This exercise finds the share of S replaced by Te giving CaMg2S3 (P-3m1) a lattice parameter b of 3.835 Å, within 0.020 Å. All runs are r2SCAN calculations in the unnamed code. The calculations can be set up for the following settings and no others: 0, 16.7, 50, 83.3 and 100 %.

The first run, at 50 %, gives 4.022 Å. The result exceeds the target. A second run at 100 % is needed to see the trend, and it yields 4.305 Å. A straight line through the last two points hits the target at about 17 %. At 16.7 %, the closest available, we obtain 3.889 Å. A straight line through the last two runs reaches the target at about 6 %. The nearest available setting is 0 %, which gives 3.796 Å. The target of 3.835 Å falls between the results for 0 % and 16.7 %. These are neighbouring settings, and no setting between them is available. Neither result is close enough. The nearest is 0 %, with 3.796 Å, and a straight line between the two results reaches the target at roughly 7 %.